This memo reports a search among 12 crystals of space group P3m1 that contain sulfur for one with a band gap of 2.01 eV, to within 0.08 eV. Candidates are calculated one after another with PBE using FLEUR. The crystal structures had been relaxed with PBEsol before these calculations. The mean atomic mass of every candidate is already known and is listed below.

```
candidate  mean atomic mass (u)
AlAgS2                     49.7
Cd6TeS5                    80.2
MnHgS2                     79.9
Hg2SeS                    128.1
Cd3TeS2                    88.2
Hg3TeS2                   132.2
Mg3CdSeS3                  45.1
CaZn2SeS2                  52.3
Zn3TeS2                    64.6
Zn6TeSeS4                  60.6
Mg2ZnCdS4                  44.3
CaZn3S4                    45.6
```

Within crystals of space group P3m1 that contain sulfur, the mean atomic mass and the band gap have tended to move in opposite directions: those with a higher mean atomic mass mostly have a smaller band gap. This informs the choice.

Run 1: Hg2SeS, with 0.00 eV.

Since the result falls short, Zn6TeSeS4 is chosen for its lower mean atomic mass of 60.6 u. Result: 0.29 eV.

Too low. Moving to a lower mean atomic mass, the next candidate is Mg2ZnCdS4 (44.3 u), which gives 2.01 eV.

The crystal meets the requirement, so no further candidates are checked. Total: three runs.